Sought here is a crystal among 8 crystals of space group R3 with a maximum zone-centre phonon frequency without LO shift of 599 cm⁻¹, within 20 cm⁻¹. Values come from LDA in SIESTA, one candidate at a time.

Listed below is the volume per atom for each candidate, taken from earlier calculations.

| candidate | volume per atom (Å³) |
|---|---|
| MgZnSi2O6 | 8.7 |
| In3BiO6 | 13.4 |
| MgZnGe2O6 | 9.7 |
| Co4Si3Ge | 10.6 |
| AlIn6Sb7 | 33.2 |
| MgZnSn2O6 | 11.2 |
| MgHf2ZnO6 | 11.1 |
| InAu4Bi | 19.8 |

The choice is guided by earlier results for crystals of space group R3: where the volume per atom is larger, the maximum zone-centre phonon frequency without LO shift is mostly lower.

A first calculation, for AlIn6Sb7, returns 298 cm⁻¹. That is too low, so a crystal with a smaller volume per atom is next: InAu4Bi, whose volume per atom is 19.8 Å³. It gives 216 cm⁻¹. This time the rule fails: InAu4Bi moves away from the target, so more than volume per atom is at play. The search proceeds. Since the result falls short of the target, MgZnSi2O6 follows, with a smaller volume per atom of 8.7 Å³, and yields 802 cm⁻¹. From the last two results, a straight line points to a volume per atom near 12.5 Å³. Running In3BiO6, at 13.4 Å³, gives 595 cm⁻¹. That matches the target of 599 cm⁻¹, so this is the crystal the search was looking for. Total: four runs.